Here we search for the share of Ca replaced by Cd that brings the lattice parameter a of CaCO3 (Pnma) to 6.579 Å within 0.004 Å, using r2SCAN in VASP 6.6.1. The available settings are 0, 25, 50, 75 and 100 %, and no others can be used for a run.

We start at 75 % and obtain 6.512 Å. We are below the target and need a second point to find the direction. At 100 % the result is 6.469 Å. Fitting a straight line through the last two results gives about 36 %. The next run is at 25 %, as close as we can get, and it gives 6.577 Å. That is within the tolerance, and the search ends here.